**Minimum direct gap across crystals that contain indium**

Goal: find, among 11 crystals that contain indium, a crystal whose minimum direct gap is 3.912 eV within 0.100 eV. Calculations use LDA in GPAW, one candidate at a time. From earlier runs, the volume per atom of each candidate is as follows.

| candidate | structure | volume per atom (Å³) |
|---|---|---|
| Sc2InN3 | I4/mmm | 11.30 |
| AlIn2Sb3 | P3m1 | 31.55 |
| NbInO4 | P2/c | 11.60 |
| Al2In2As3P | Cm | 24.04 |
| Al3InSbP3 | Pmm2 | 23.05 |
| Al3InO6 | R3 | 9.26 |
| AlIn2N3 | P3m1 | 13.35 |
| InCdPS | R3m | 24.24 |
| In2SeS | Pmn2_1 | 23.40 |
| AlIn2P3 | P3m1 | 23.05 |
| NbInPb2O6 | P4/mmm | 13.25 |

Within crystals that contain indium, earlier results mostly pair a larger volume per atom with a smaller minimum direct gap. The selection follows this.

Starting with Al2In2As3P, the result is 0.703 eV. Too low. Next is Sc2InN3, which has a smaller volume per atom (11.30 Å³), giving 0.410 eV. This goes the wrong way, with Sc2InN3 further from the target than the previous candidate. More than volume per atom matters here, and the search carries on. With the value too low, Al3InO6 comes next for its smaller volume per atom of 9.26 Å³, and it gives 3.961 eV. Close enough to 3.912 eV. This crystal is the one, found after three runs.